Screening crystals of two elements for a wanted value of mean nearest-neighbour distance

I search 10 crystals of two elements for a mean nearest-neighbour distance of 2.357 Å, allowing 0.040 Å. One candidate at a time, I compute the mean nearest-neighbour distance with r2SCAN in VASP.

The mean atomic mass of each candidate is already known and listed below.

```
candidate           mean atomic mass (u)
CoO (rock salt)                    37.47
HoSb (rock salt)                  143.34
Cs3Bi (Fm-3m)                     151.93
Mg2Ge3 (C2/m)                      53.30
Y5Pb3 (P6_3/mcm)                  133.27
Si9Ge5 (C2)                        43.99
Ag3P (R-3m)                        88.65
MoB2 (P6/mmm)                      39.19
VS2 (rutile)                       38.35
TmAl3 (Cu3Au type)                 62.47
```

In earlier results for crystals of two elements, the mean nearest-neighbour distance is mostly larger when the mean atomic mass is higher. This tells me which candidate to try.

For VS2, my first candidate, I obtain 2.291 Å. The value is too low, so the next candidate is MoB2, with a higher mean atomic mass of 39.19 u. It yields 1.965 Å. With MoB2 I went further from the target, contrary to the rule of thumb. The mean atomic mass alone does not decide the matter, and I go on. Since that falls short, I pick Mg2Ge3, with the higher mean atomic mass of 53.30 u. Its result is 2.861 Å. I draw a straight line through the last two results. It meets the target at a mean atomic mass near 45.36 u, so I take Si9Ge5, with 43.99 u, and get 2.376 Å. This crystal is the answer, and I need no further candidates.